I look among 12 crystals of three elements for one with a Debye temperature of 318.17 K, to within 10.00 K. Each candidate is calculated in turn with LDA in SIESTA 5.4.2.

I collect the mean nearest-neighbour distance of each candidate from earlier calculations in the table below.

| candidate | mean nearest-neighbour distance (Å) |
|---|---|
| Zn6TeS5 (P31m) | 2.33 |
| TaNbTe8 (P422) | 2.86 |
| In3AsN2 (I-4m2) | 2.26 |
| YScN2 (P4/mmm) | 2.32 |
| Li2AlPt (F-43m) | 2.57 |
| KCoF3 (cubic perovskite) | 2.14 |
| NaBiO3 (R3c) | 2.14 |
| MgHgS2 (R3m) | 2.46 |
| Hf2CoPd (Heusler) | 2.74 |
| Cd2SO (P4/mmm) | 2.47 |
| InAlSb2 (P3m1) | 2.69 |
| AlPtMo6 (Pm-3) | 2.50 |

I go by a trend from earlier results for crystals of three elements: the ones with a larger mean nearest-neighbour distance mostly have a lower Debye temperature.

First candidate: KCoF3. Its Debye temperature comes out as 441.38 K. That is above the target. I move to a larger mean nearest-neighbour distance and take YScN2 (2.32 Å), which gives 743.71 K. Against the rule of thumb, YScN2 takes me further from the target. The mean nearest-neighbour distance alone does not decide it, and I go on. Since the value is too high, I pick TaNbTe8, whose mean nearest-neighbour distance is larger at 2.86 Å. Result: 177.68 K. Taking the last two results as a straight line, the target lies at a mean nearest-neighbour distance near 2.73 Å, so I calculate Hf2CoPd (2.74 Å) next: 217.80 K. A straight line through the last two results puts the target at a mean nearest-neighbour distance of about 2.44 Å. Of the candidates left, MgHgS2 is nearest (2.46 Å), and it gives 201.40 K. MgHgS2 does not follow the guide: its result is further off. So mean nearest-neighbour distance is not the only thing that matters, and I continue. Since the value is too low, I pick Zn6TeS5, whose mean nearest-neighbour distance is smaller at 2.33 Å. Result: 314.82 K. This is the crystal sought. Search finished after six runs.